The question here is at which biaxial strain in the (001) plane the mean nearest-neighbour distance of ZnCd4Te5 (Imm2) reaches 2.7497 Å, within 0.0007 Å. We answer it with vdW-DF-C09 calculations in SIESTA 5.4.2. The calculations are restricted to the following settings: -3, -2, -1 and 0 %.

Starting at 0 %, we obtain 2.7556 Å. Because stretching a crystal usually moves its atoms apart, a result that is too high tells us which side of the range to try next. We therefore choose -1 % and obtain 2.7501 Å. Since this matches the target of 2.7497 Å within the tolerance, no further runs are needed.